## Which of the crystals of two elements meets a target Young's modulus

This search uses PBEsol in VASP to calculate the Young's modulus of 10 crystals of two elements, one at a time, until one comes to 80.03 GPa within 20.00 GPa.

The table below shows each candidate's volume per atom, as found in earlier calculations.

```
candidate     structure  volume per atom (Å³)
Ag2Se      antifluorite                  20.8
RhRu             P4/mmm                  13.3
RbBr          CsCl type                  33.8
NiAs2              Pa-3                  15.5
RhTe           wurtzite                  22.6
MnFe3              Pmm2                   9.9
Ru3Sb        Cu3Au type                  14.9
ZrC         zinc blende                  16.1
Ni7Sb             Fm-3m                  11.4
AlAu3        Cu3Au type                  16.5
```

In earlier results for crystals of two elements, a lower Young's modulus mostly came with a larger volume per atom, so the volume per atom serves as a guide.

Candidate one is MnFe3, and it gives 492.26 GPa. Too high, so the next pick has a larger volume per atom. That is RhTe, at 22.6 Å³, and it comes out at 32.87 GPa. Using a linear estimate, a volume per atom of about 21.3 Å³ should hit the target. The best match left is Ag2Se, with 20.8 Å³, and its result is 4.13 GPa. Against the rule of thumb, Ag2Se took the result further from the target. Clearly volume per atom is not the whole story, and we continue. Since the value falls short, we turn to AlAu3, with a smaller volume per atom of 16.5 Å³. The result is 73.90 GPa. This crystal fits the target, and the search ends here.